**Finding the biaxial strain in the (001) plane that gives PbS (rock salt) a set in-plane stress**

The in-plane stress of PbS (rock salt) depends on the biaxial strain in the (001) plane. We look for the setting that gives 0.7 GPa, within 0.1 GPa. Each run uses PBE in Quantum ESPRESSO. We can run the calculation only at -1, -0.5, +0.5 and +1 %.

At -0.5 % the calculation gives -0.7 GPa. Physics points the way here: more stretching needs more tensile stress. With the value too low, we pick +1 %. The result is 1.3 GPa. Fit a straight line to the last two points. It predicts the target at about +0.55 %. At +0.5 %, the nearest setting, we obtain 0.7 GPa. We are within the tolerance now, and the search stops after three runs.